The task is to find the share of Hf replaced by Zr that gives Hf3N4 (Fd-3m) a formation energy of -1.7689 eV/atom, to within 0.0050 eV/atom. The formation energy is calculated with PBEsol in ABINIT. Calculations can be run only at the settings 0, 16.7, 50, 83.3 and 100 %.

At 83.3 %, the calculation yields -1.6863 eV/atom.

The first result is too high. A second run at 16.7 % is needed to see the trend, and it gives -1.7598 eV/atom.

The direction was right, but the step was too short. At 0 %, further along, the value is -1.7835 eV/atom.

The search therefore finds no suitable setting. The target of -1.7689 eV/atom lies between the results of the adjacent settings 0 % and 16.7 %. Both lie outside the tolerance. The closer one is 16.7 %, which yields -1.7598 eV/atom. Interpolating linearly between the two gives about 10 %.